Choosing the biaxial strain in the (0001) plane at which VAl3O6 (R3) attains a required strain normal to the plane

We want the biaxial strain in the (0001) plane at which VAl3O6 (R3) has a strain normal to the plane of -1.164 %, within 0.100 %. To find it, runs are made with PBE in VASP 6.6.1. Only the settings -2, -1, +1 and +2 % are available for calculation.

A first calculation at -2 % yields 1.316 %. The value so far is too high. Since a crystal that is stretched in a plane usually gets thinner across it, the next setting to try is -1 %, which gives 0.648 %. A linear estimate from the last two runs puts the target at roughly +1.7 %. We therefore run at +2 %, the closest available setting, and obtain -1.228 %. The value lies inside the tolerance, so the search finishes with three runs.